Sifting through films that contain scandium in pursuit of a given minimum direct gap

Calculations with PBEsol in Quantum ESPRESSO, made one candidate at a time, are used to find which of 13 films that contain scandium reaches a minimum direct gap of 1.8 eV, within 0.1 eV. The mean nearest-neighbour distance of every candidate is known from earlier calculations and is listed here.

```
candidate	crystal structure	film	mean nearest-neighbour distance (Å)
ScAlN2(001)	I4_1/amd	8.4 Å	2.0463
Sc2InN3(001)	Immm	19.2 Å	2.1809
Sc5InN6(100)	C2/m	9.5 Å	2.1191
Sc2Al5Ga3N10(11-20)	–	8 Å, Sc at the surface	1.8838
ScZnInO4(11-20)	R3m	6.8 Å	1.9711
Sc3InN4(100)	I4/mmm	11.3 Å	2.1992
ScAlGaN3(010)	Imm2	6.5 Å	2.0726
Sc2AlGaN4(110)	P4/mmm	6.5 Å	2.0669
Sc2CO(11-20)	P-6m2	3.8 Å	2.0869
Sc3C2F(11-20)	P-3m1	9.9 Å	2.1477
ScAsO4(110)	I4_1/amd	7.1 Å	1.7869
Sc2SeSO(11-20)	P6_3mc	5.3 Å	2.2377
ScPO4(110)	I4_1/amd	4.7 Å	1.6426
```

The choice is guided by what earlier results show for films that contain scandium: those with a larger mean nearest-neighbour distance mostly have a smaller minimum direct gap.

Beginning with Sc2Al5Ga3N10(11-20), we obtain a minimum direct gap of 2.3 eV.

To bring the value down, the next choice has a larger mean nearest-neighbour distance: ScZnInO4(11-20), at 1.9711 Å, giving 1.9 eV.

That settles it: this is the crystal that meets the target of 1.8 eV.